To find the biaxial strain in the (11-20) plane at which the strain normal to the plane of CoO (R-3m) is −2.1 %, within 0.2 %, I ran a series of calculations with PBEsol in VASP 6.6.1. Runs are possible only at -2, -1, +1 and +2 %, so that is the set of settings to choose from.

At −1 %, the first calculation came out at 1.2 %. Since the value was too high and a crystal that is stretched in a plane usually gets thinner across it, the sensible next step was +2 %. It gave −2.0 %. Since this lies within the tolerance, the search was complete after two runs.